Which of 11 crystals of four elements has a shear modulus of 78.04 GPa, within 3.00 GPa? Runs with PET-OMat-S in UPET 0.3.1 test one candidate at a time. For each candidate, earlier calculations provide the volume per atom. These values are listed below.

```
candidate,structure,volume per atom (Å³)
LuFe2B2C,I4/mmm,10.762
MgCd2AsP,P3m1,21.910
VCr3B3C,Amm2,8.344
NbV2FeO8,C2/m,10.958
Zn2Hg2TeS3,P3m1,25.546
Ta2CoCuSn2,P3m1,17.087
Mg2ZnCdTe4,P3m1,33.764
SrFe2PbO6,P4/mmm,12.029
AlGaSbAs,Pmm2,26.828
Al3In3As4P2,Cm,25.366
ZnCu3Se3S,Pm,20.525
```

Among crystals of four elements, a larger volume per atom mostly goes with a lower shear modulus, according to earlier results. We use this to choose the next candidate. Start with Zn2Hg2TeS3. The run gives 15.62 GPa. Too low. So the next candidate has a smaller volume per atom. This is Ta2CoCuSn2, at 17.087 Å³. Result: 51.10 GPa. A linear estimate places the target near a volume per atom of 10.664 Å³. The next candidate is LuFe2B2C (10.762 Å³), the closest of those remaining, with a result of 83.18 GPa. A straight line through the last two results puts the target at a volume per atom of about 11.775 Å³. Closest among those left is SrFe2PbO6 (12.029 Å³), which gives 76.66 GPa. It matches 78.04 GPa within the tolerance. The search ends with this crystal.